At which strain along [111] under uniaxial stress does the basal-plane lattice thermal conductivity at 300 K of BeSe (zinc blende) reach 115.3 W/(m K), within 0.3 W/(m K)? Answered by PET-OMAD-S+D3(BJ) calculations in UPET. Runs are possible only at -1.5, -0.75, +0.75 and +1.5 %.

First run at −1.5 %: 122.0 W/(m K). Too high at the first run, which used the outermost setting. The next run therefore uses +0.75 % and gives 118.3 W/(m K). Still short of the target. Continuing to +1.5 % gives 115.2 W/(m K). The target of 115.3 W/(m K) is met within tolerance, so the search stops here.